Among 12 crystals of three elements, one with a density of 3.2 g/cm³, within 0.2 g/cm³, was to be found. Candidates were calculated one at a time with RPBE in Quantum ESPRESSO.

The mean atomic mass is already known for every candidate and is listed below:

\begin{tabular}{lr}
\hline
candidate & mean atomic mass (u) \\
\hline
AlBN2 (P3m1) & 16 \\
Fe2CoNi (P-6m2) & 57 \\
CrMoSi2 (P2\_1) & 51 \\
TaNbP2 (Imm2) & 84 \\
Sc2CdO4 (spinel) & 38 \\
AlIn3N4 (P3m1) & 53 \\
Ta4Ge3C (P-43m) & 119 \\
InAlN2 (P3m1) & 42 \\
YTaO4 (P-4m2) & 56 \\
In2PN (P-4m2) & 69 \\
ScGaN2 (P3m1) & 36 \\
NiSiGe (half-Heusler) & 53 \\
\hline
\end{tabular}

For crystals of three elements, a higher mean atomic mass has been found in earlier results to go mostly with a higher density. The choice was guided by this.

1. A value of 5.4 g/cm³ was obtained for In2PN, the first candidate.
2. To bring the result down, Sc2CdO4 was taken next, as its mean atomic mass of 38 u is lower. It gave 4.6 g/cm³.
3. The result exceeded the target, and AlBN2, whose mean atomic mass was 16 u, was chosen for its lower mean atomic mass. It gave 3.2 g/cm³.

The tolerance is met, so this is the crystal that was being looked for.